Using LAK in VASP, we will calculate the band gap of 11 crystals of space group C2 one by one until we find one at 5.475 eV, allowing a deviation of 0.200 eV. These calculations start from structures that had already been relaxed with PBE.

We already know the mean atomic mass of all candidates. It is listed below.

| candidate | mean atomic mass (u) |
|---|---|
| Ag4SiCO6 | 47.30 |
| Ti3Ge3S2O2 | 45.76 |
| Ge3Pb2C5 | 69.23 |
| MgHfSi2O7 | 33.72 |
| Ti2SnO6 | 34.49 |
| Li2TaNbO6 | 38.37 |
| Si3Pb2C5 | 55.87 |
| Zn2CdO3 | 48.53 |
| Sn3Pb2C5 | 83.06 |
| SiSn3O8 | 42.68 |
| Zr3Hf3Ge2O16 | 50.43 |

Earlier results for crystals of space group C2 show that those with a higher mean atomic mass mostly have a smaller band gap. We can use this to guide the choice. First on the list is Li2TaNbO6, which gives a band gap of 4.330 eV. This is too low, so a crystal with a lower mean atomic mass is taken next: MgHfSi2O7, with 33.72 u. It gives 5.529 eV. That value is close enough to the target of 5.475 eV, and this crystal is the one the search was after. It took two runs.